# Search for a target shear modulus among crystals of space group P-43m

Which of 9 crystals of space group P-43m has a shear modulus of 11.43 GPa, within 2.00 GPa? To answer this, the shear modulus is calculated for one candidate at a time with PBE+D3(BJ) in SIESTA 5.4.2.

Known from earlier calculations, the volume per atom of the candidates is as follows.

\begin{tabular}{lr}
\hline
candidate & volume per atom (Å³) \\
\hline
Zn3CdO4 & 12.94 \\
Mg3Ag2Se4 & 25.59 \\
Al4SbAs3 & 24.64 \\
Na2Cd3Te4 & 33.03 \\
Al4Sb3As & 27.79 \\
Mg3Ag2Te4 & 30.85 \\
Ga4AsP3 & 21.20 \\
Ga4As3P & 22.59 \\
CaZn3O4 & 13.21 \\
\hline
\end{tabular}

Among crystals of space group P-43m, a larger volume per atom has mostly gone with a lower shear modulus in earlier results. The choice of candidate follows this.

The search starts with Mg3Ag2Se4, whose shear modulus is found to be 4.16 GPa. The value is below the target. Moving to a smaller volume per atom, the search turns to Ga4As3P (22.59 Å³), which gives 45.31 GPa. A linear estimate puts the target at a volume per atom of about 25.06 Å³. Of the remaining crystals, Al4SbAs3 is nearest, at 24.64 Å³, and it yields 37.64 GPa. The search ended without a match. Based on the results gathered and the rule that guided the search, the wanted crystal was expected to have a volume per atom between 24.64 Å³ and 25.59 Å³, yet none of the untried candidates fell within that range. The closest result was that of Mg3Ag2Se4, at 4.16 GPa.